Screening crystals of space group Pna2_1 that contain nitrogen for a target lattice parameter c

Aim: a crystal among 11 crystals of space group Pna2_1 that contain nitrogen with a lattice parameter c of 5.19 Å, within 0.03 Å. Method: PET-OMAD-S in UPET 0.3.1, one candidate at a time. The table lists the known mean atomic mass of each candidate.

```
candidate  mean atomic mass (u)
ZnSnN2                     53.0
MgSiN2                     20.1
GaInN2                     53.1
ScGaN2                     35.7
MgGeN2                     31.2
ZnSiN2                     30.4
InAlN2                     42.5
ZnGeN2                     41.5
ScBN2                      20.9
BeSiN2                     16.3
ScInN2                     46.9
```

I guide the choice by a trend seen in earlier results for crystals of space group Pna2_1 that contain nitrogen: those with a higher mean atomic mass mostly have a larger lattice parameter c.

Run 1: ScInN2, with a lattice parameter c of 5.50 Å. Since the result exceeds the target, I choose ScGaN2, with a lower mean atomic mass of 35.7 u. It yields 5.13 Å. I estimate with a straight line through the last two results that the target lies at a mean atomic mass of about 37.5 u. The nearest remaining candidate, ZnGeN2 (41.5 u), gives 5.19 Å. This crystal is the one I was looking for, so the search ends here.